What we want is the biaxial strain in the (0001) plane at which SiC (R3m) has a mean nearest-neighbour distance of 1.8670 Å, give or take 0.0010 Å. To find it, we run Tersoff calculations in LAMMPS 22 Jul 2025. Here the choice is fixed in advance: a run is possible at -1.5, -0.75, 0, +0.75 and +1.5 % and at no other setting.

Starting with 0 %, the result is 1.8876 Å. So far the result is too high. We know that stretching a crystal usually moves its atoms apart. That points us to -0.75 %, which comes out at 1.8774 Å. A straight line through the last two runs hits the target at about -1.51 %. The nearest available setting is -1.5 %, and there we get 1.8674 Å. Here the result is inside the tolerance, and the search is done after three runs.

Now lining up the runs in the order they were made gives the following table.

```
strain (%)	mean nearest-neighbour distance (Å)
0	1.8876
-0.75	1.8774
-1.5	1.8674
```